Screening of crystals of space group P3m1 for a target value of longitudinal speed of sound

For 13 crystals of space group P3m1, the task is to find one whose longitudinal speed of sound equals 8.343 km/s within 0.200 km/s, by calculating the longitudinal speed of sound of single candidates in MACE with MACE-MPA-0. The table below lists the candidates together with their mean atomic mass, which is available beforehand.

```json
[
  {"candidate": "Hg3TeSeS", "mean atomic mass (u)": 140},
  {"candidate": "CdHg2Se3", "mean atomic mass (u)": 125},
  {"candidate": "AlGaIn6N8", "mean atomic mass (u)": 56},
  {"candidate": "VSiC2", "mean atomic mass (u)": 26},
  {"candidate": "ZrHfTiN3", "mean atomic mass (u)": 60},
  {"candidate": "Zn2SeO", "mean atomic mass (u)": 56},
  {"candidate": "AlGa2As2P", "mean atomic mass (u)": 58},
  {"candidate": "TiCr3Mo4N8", "mean atomic mass (u)": 44},
  {"candidate": "HfVN2", "mean atomic mass (u)": 64},
  {"candidate": "LiCrAsI", "mean atomic mass (u)": 65},
  {"candidate": "EuZn2AsP", "mean atomic mass (u)": 78},
  {"candidate": "ZnHgTeSe", "mean atomic mass (u)": 118},
  {"candidate": "Al6AsP2N3", "mean atomic mass (u)": 28}
]
```

The choice of candidates is guided by earlier results for crystals of space group P3m1, in which a higher mean atomic mass mostly goes with a lower longitudinal speed of sound.

Starting with ZnHgTeSe, a value of 3.067 km/s was obtained.

As the last result is too low, Al6AsP2N3, with a lower mean atomic mass (28 u), was calculated next and gave 7.507 km/s.

To bring the value up, the next pick had a lower mean atomic mass. It was VSiC2, whose mean atomic mass was 26 u, and the result was 8.320 km/s.

The result lies within the tolerance, and the crystal is taken as the one that was looked for.